At which isotropic strain does the pressure of HgSe (zinc blende) reach 6.9 GPa, within 0.5 GPa? We answer this with LDA calculations in the unnamed code. Runs are only possible at the settings -3, -2.5, -2, -1, -0.5, +0.5, +1, +1.5, +2, +2.5 and +3 %.

The search begins at -2 %, with a result of 4.1 GPa.

Compressing the lattice raises the pressure. With the value so far too low, the search continues at -3 %, which yields 6.7 GPa. That is close enough to the target of 6.9 GPa, and no further runs are needed.